Among 9 crystals of two elements, I wanted to find one with a band gap of 7.2 eV, allowing 0.3 eV. Rather than calculating all of them, I computed the band gap with r2SCAN+rVV10 in the unnamed code for one candidate after another.

For each candidate the mean atomic mass is already known. It is listed in the following table.

| candidate | structure | mean atomic mass (u) |
|---|---|---|
| ScF3 | R-3c | 25.5 |
| FeGe2 | I4/mcm | 67.0 |
| NaF | rock salt | 21.0 |
| TiS2 | P-3m1 | 37.3 |
| GaN | rock salt | 41.9 |
| CaO | CsCl type | 28.0 |
| YCl | R-3m | 62.2 |
| KCl | rock salt | 37.3 |
| SnO2 | I4_1/amd | 50.2 |

My choice is guided by earlier results for crystals of two elements, in which those with a higher mean atomic mass mostly show a smaller band gap. I began with GaN, for which the band gap comes out as 1.2 eV. Since the value falls short of the target, the next candidate should have a lower mean atomic mass. I chose NaF (21.0 u) and obtained 7.3 eV. This crystal is the one sought, and two runs were enough to find it.